Among 12 crystals of four elements, a crystal with a band gap of 0.8 eV, within 0.1 eV, is sought. Each band gap comes from an LDA calculation in CP2K 2026.2, done one candidate after another. Values of the formation energy from earlier calculations are collected below for all candidates.

```
candidate	formation energy (eV/atom)
ZnCd2HgS4 (Pm)	-0.62
AlGa2InO6 (R3)	-2.32
Al2NiCu4Ag (Pm)	-0.20
MgZn2Cd3Te6 (P31m)	-0.45
AlSbPN (P3m1)	-0.11
TiCdH2O4 (Pm)	-2.09
Sc2Sb2Te3S3 (Cm)	-0.85
GaInAsN (Cm)	-0.13
B3SbAsP (P3m1)	0.06
SiGeSn6O16 (Immm)	-1.98
SnPb2TeS2 (Immm)	-0.45
Zr3TiSe2O6 (Pm)	-2.96
```

Among crystals of four elements, a higher formation energy has mostly gone with a smaller band gap in earlier results. The search uses this as a guide.

First, SnPb2TeS2 is calculated, giving 0.0 eV. Since the result is too low, Sc2Sb2Te3S3 is chosen for its lower formation energy (-0.85 eV/atom). It gives 0.9 eV. With the target of 0.8 eV met within the tolerance, this crystal is the one that was looked for.